This part of the data set records a search for the biaxial strain in the (001) plane that brings the volume per atom of HfO2 (P4_2/nmc) to 12.00 Å³, to within 0.04 Å³, using calculations with PET-MAD-S 1.6 in UPET. Because runs are possible only at 0, +1.5, +3 and +4.5 %, any setting outside this list lies beyond what the data set can address.

At 0 %, the starting point, the calculation yields 11.12 Å³. The result up to here was too low. Given that stretching a crystal usually gives it more volume, the appropriate next setting was +3 %, and it gave 11.67 Å³. Drawing a straight line through the two most recent results puts the target at about +4.8 %. The closest setting that can be used is +4.5 %, which gives 11.97 Å³. The result falls within the tolerance around the target 12.00 Å³, which ended the search after three runs.

Each run mentioned in this section appears in the table below, arranged in the order of execution.

```
strain (%)  volume per atom (Å³)
0                          11.12
3                          11.67
4.5                        11.97
```